### Required pressure for a target lattice parameter a in TeSO6 (R-3)

We need the pressure that brings the lattice parameter a of TeSO6 (R-3) to 4.65 Å, within 0.01 Å. Runs are made with PBEsol in VASP. The run grid is fixed at 0, 1.5, 3 and 4.5 GPa. Points between these settings cannot be run.

The first run is at 3 GPa. It gives 4.61 Å. The last result was too low. The next step follows because pressure usually shortens the lattice parameters. It is 1.5 GPa, which gives 4.63 Å.

The last two points, joined by a straight line, hit the target near 0.0 GPa. Next run: 0 GPa. Result: 4.66 Å. This falls within the tolerance, and the search is done.